The goal is an ionisation energy of 5.94 eV for ZrSO (P4/nmm), within 0.02 eV. We vary the thickness of a film with (100) faces and calculate each setting with PBE in the unnamed code. Only 3.6, 9, 14.4 and 19.9 Å are available as settings for the runs.

Our first run uses 19.9 Å and returns 5.85 eV. We begin at the edge of the range and get a value that is too low. This leaves one direction open, so we continue with 9 Å and obtain 5.94 eV. That is within the tolerance, so no further runs are needed.